Among 13 crystals that contain tantalum, one with a formation energy of -2.6452 eV/atom (tolerance 0.0900 eV/atom) is sought. Each candidate is calculated in turn with r2SCAN in the unnamed code.

Known mean nearest-neighbour distances of the candidates, from earlier calculations:

| candidate | mean nearest-neighbour distance (Å) |
|---|---|
| TaWMoAs3 (P3m1) | 2.5629 |
| TaNbGa2O8 (P2) | 1.9214 |
| Ta5Mo (Cmmm) | 2.7998 |
| Ta3Al2W3 (R32) | 2.6061 |
| TaGe3 (I4/mmm) | 2.7217 |
| TaVNi4 (Pmmn) | 2.4755 |
| TiTaAlRh (P4mm) | 2.7359 |
| TiTa2CN2 (P-6m2) | 2.1995 |
| Ta2Nb3N5 (R-3m) | 2.1901 |
| TaMoCN (R3m) | 2.1342 |
| TaWN2 (Imm2) | 2.2033 |
| K2TaSbO6 (P4/mmm) | 2.1489 |
| TaNb3 (Fm-3m) | 2.8607 |

Guide: for crystals that contain tantalum, earlier results show a higher formation energy mostly where the mean nearest-neighbour distance is larger. Ta5Mo comes first and yields -0.0589 eV/atom. The result is too high. TaNbGa2O8, with the smaller mean nearest-neighbour distance of 1.9214 Å, follows and gives -2.6270 eV/atom. The result meets -2.6452 eV/atom within the tolerance, and this crystal is the one looked for.